Calculations with HSE06 in the unnamed plane-wave code are used to determine the biaxial strain in the (010) plane at which AuGe4 (Ccce) attains a volume per atom of 19.29 Å³, to within 0.03 Å³. At our disposal are runs at the settings -1.2, 0, +1.2 and +2.4 % and at no others, and it is within this set that the answer has to be found.

The first run, at 0 %, gives 18.93 Å³.

It is known that stretching a crystal usually gives it more volume. With the current value too low, this fixes the side on which the search must continue, and the run with +2.4 % returned 19.27 Å³.

The value is within the tolerance, so the search stops at this point.